Among 13 crystals that contain fluorine, which reaches a band gap of 2.69 eV to within 0.30 eV? Calculations with GPAW 26.7.0 at the HSE06@PBE level, one crystal at a time, decide it. All crystal structures had been relaxed with PBE before these calculations.

Known values of the mean atomic mass for the candidates:

| candidate | mean atomic mass (u) |
|---|---|
| AlF3 (Cmcm) | 21 |
| BaMgF4 (Pmn2_1) | 40 |
| BaCaF4 (R-3m) | 42 |
| Pb2ClOF (Cmme) | 97 |
| RbTlSnF6 (P3m1) | 58 |
| Lu2Y2N3F3 (Pm) | 63 |
| KAl2MoF6 (Fm-3m) | 30 |
| Ba2NF (P-3m1) | 77 |
| MgZnF4 (Cmmm) | 28 |
| Ba2LiAgF6 (Fm-3m) | 50 |
| NaF (CsCl type) | 21 |
| SrCaF4 (P4/mmm) | 34 |
| SnF2 (P4_12_12) | 52 |

Earlier results show that, for crystals that contain fluorine, the band gap is mostly smaller when the mean atomic mass is higher. This guides which candidate comes next.

1. We start with Lu2Y2N3F3, which gives 3.11 eV.
2. Too high. Next is Ba2NF, with the higher mean atomic mass of 77 u, giving 2.61 eV.

The result is within tolerance, so this is the crystal sought, and the search ends after two runs.